This search looks for a crystal among 11 crystals that contain niobium whose formation energy comes to -2.8257 eV/atom, to within 0.0400 eV/atom. Each is calculated in turn with SCAN+rVV10 in VASP.

For each candidate, mean nearest-neighbour distance is already known from earlier calculations:

| candidate | structure | mean nearest-neighbour distance (Å) |
|---|---|---|
| LiNbSe3 | R3c | 2.4636 |
| NbAl5Ni2 | I4/mmm | 2.4807 |
| Ti5NbC3 | P31m | 2.1180 |
| Ta5NbC3 | P31m | 2.1750 |
| NbMoSi4 | P4/mmm | 2.6291 |
| NbAl5Ir2 | I4/mmm | 2.5835 |
| TaNb2W5 | I4/mmm | 2.7631 |
| Ta3Nb | Fm-3m | 2.8349 |
| NaNbO3 | P4mm | 2.0215 |
| MgNbPt2 | P4/mmm | 2.7430 |
| NbAl5Pt2 | I4/mmm | 2.5825 |

Among crystals that contain niobium, earlier results link a larger mean nearest-neighbour distance to a higher formation energy in most cases. The search uses this to pick the next candidate.

Starting point TaNb2W5, result -0.0800 eV/atom. This is too high, so a crystal with a smaller mean nearest-neighbour distance comes next: NaNbO3, whose mean nearest-neighbour distance is 2.0215 Å. It gives -2.8234 eV/atom. That matches the target of -2.8257 eV/atom, so this crystal is the answer. Search closed after two runs.